Search for a target shear modulus among crystals that contain strontium

Among 12 crystals that contain strontium, a crystal is sought whose shear modulus equals 21.2 GPa, within 3.0 GPa. Each candidate is calculated in turn with MACE-MPA-0 in MACE.

Earlier calculations give the formation energy of each candidate, as listed below.

```
candidate,formation energy (eV/atom)
Sr2Pd4SbAs2P (P4mm),-0.7695
SrTiO3 (cubic perovskite),-3.2958
BaSrTaInO6 (I4/mmm),-2.7570
SrSbNO2 (I4/mcm),-1.4373
BaSr2Hf3O9 (P4/mmm),-3.5240
SrZn2AsP (P3m1),-0.6794
SrCaCl4 (R-3m),-2.5427
Sr2MgPd2 (C2/c),-0.5997
BaSrGa4 (Pmmm),-0.4913
Ba2SrPb3O9 (Pm),-1.8143
SrMgTi2O6 (Fm-3m),-2.9709
SrPdO2 (P4/mmm),-1.7159
```

Among crystals that contain strontium, a higher formation energy has mostly gone with a lower shear modulus in earlier results. The choice of candidate follows this.

The first candidate is SrSbNO2, with a calculated shear modulus of 84.5 GPa.

Too high a result leads to Sr2MgPd2, a candidate with a higher formation energy (-0.5997 eV/atom). The calculation gives 19.6 GPa.

Since its value falls within the tolerance, this crystal is the one sought.